# Adjusting pressure to reach a target mean nearest-neighbour distance in Si2GeN4 (Pm)

Calculations at the PBEsol level in VASP 6.6.1 are used here to find at which pressure the mean nearest-neighbour distance of Si2GeN4 (Pm) equals 1.751 Å, within 0.001 Å. For now, the runs are limited to the settings 0, 1.5, 3, 4.5 and 6 GPa.

The search begins at 0 GPa, which gives 1.754 Å.

So far the result is too high. It is known that pressure usually brings the atoms closer together. Following this, the search moves to 1.5 GPa and obtains 1.751 Å.

With this result inside the tolerance, no further runs are needed.